This entry searches 10 crystals that contain potassium for one with a longitudinal speed of sound of 4.025 km/s, within 0.070 km/s. Each candidate is calculated in turn with PBEsol in VASP.

Each candidate's mean atomic mass is already available, as listed here.

| candidate | mean atomic mass (u) |
|---|---|
| KMnH3 (cubic perovskite) | 19.4 |
| K2AgBr3 (P-3m1) | 71.0 |
| RbKTe (half-Heusler) | 84.1 |
| CsKMgSe2 (P-4m2) | 70.9 |
| CsK2La3S6 (C2/m) | 68.3 |
| K2IF (P4/mmm) | 56.0 |
| KNaGeF6 (F-43m) | 27.6 |
| KO (P6_3/mmc) | 27.5 |
| RbKCu2O4 (Amm2) | 39.5 |
| KTaSe3 (cubic perovskite) | 91.4 |

Earlier results for crystals that contain potassium show that those with a higher mean atomic mass mostly have a lower longitudinal speed of sound, which helps guide the choice. A first calculation for CsKMgSe2 yields a longitudinal speed of sound of 3.246 km/s. The value falls short, so the search turns to K2IF, whose mean atomic mass is lower at 56.0 u. Its result is 3.104 km/s. This does not follow the rule of thumb: K2IF moves away from the target. Other factors besides the mean atomic mass play a part, so more candidates are tried. To bring the value up, a crystal with a lower mean atomic mass is needed. KNaGeF6, with a mean atomic mass of 27.6 u, gives 4.475 km/s. A straight line through the last two results puts the target at a mean atomic mass of about 36.9 u. Of the candidates left, RbKCu2O4 comes nearest, at 39.5 u, and gives 4.067 km/s. That is close enough to 4.025 km/s, which makes this the crystal the search was after.